# Finding the pressure that gives GaIn3Se3S (P3m1) a chosen effective electron mass

Let's find the pressure at which the effective electron mass of GaIn3Se3S (P3m1) hits 0.081 mₑ, within 0.003 mₑ. We use SIESTA with PBEsol+D3 for each run. The settings we can run are 0, 2, 4 and 8 GPa, and those are the only ones available to us.

First we try 0 GPa. The result is 0.068 mₑ.

Since the first run sat at one end of the range and its value was already too low, there is only one direction left to go. So we move to 4 GPa, which gives 0.083 mₑ. Close enough, so no further runs are needed.